The search concerns 13 crystals that contain lithium, and the goal is a volume per atom of 18.974 Å³, within 0.600 Å³. With PET-OMat-S in UPET 0.3.1, the candidates are calculated one at a time.

As a guide, the known mean atomic mass of each candidate is collected in the table that follows.

```
candidate	structure	mean atomic mass (u)
Li2TaNbO6	R-3	38.37
NaLiGa2Se4	C222_1	60.66
LiMg14Zr	Amm2	27.40
LiNiO2	R-3m	24.41
LiAuCl2	P3m1	68.70
Li4InAuPb2	R-3m	94.24
SrCa5Li3Pt3	Cm	74.51
Li3Fe	Cu3Au type	19.17
Li3Au	P4/mmm	54.45
Li2CN2	I4/mmm	10.78
LiFePd2O4	C2/m	42.45
LiMg2Pd	Heusler	40.49
LiNbO3	R3m	29.57
```

Earlier results for crystals that contain lithium show that those with a higher mean atomic mass mostly have a larger volume per atom. This trend guides the choice of candidates.

Calculated first, LiNbO3 has a volume per atom of 13.040 Å³.

This is too low, so a crystal with a higher mean atomic mass comes next: Li3Au, with 54.45 u. It gives 19.367 Å³.

Since this falls within the tolerance, the search is complete and this crystal is the answer.